# Which share of O replaced by N gives the wanted lattice parameter b for SiO2 (C2)

The lattice parameter b of SiO2 (C2) should come to 7.698 Å, within 0.002 Å. I searched for the share of O replaced by N that does this, using MACE-MPA-0 in MACE 0.3.16. Keep in mind that the settings are limited to 0, 4.17, 6.25 and 12.5 %.

I began with a run at 6.25 %. It came out at 7.706 Å. The value was too high. With one point I didn't know the direction, so I tried 4.17 %. That gave 7.714 Å. Wrong direction. I went to the other side, to 12.5 %, and got 7.697 Å. This lies within the tolerance of the target. The search took three runs. Between the runs, an interpolation puts exactly 7.698 Å near 11.81 %.

This table sums up the runs above, in order.

\begin{tabular}{lr}
\hline
share replaced (\%) & b (Å) \\
\hline
6.25 & 7.706 \\
4.17 & 7.714 \\
12.5 & 7.697 \\
\hline
\end{tabular}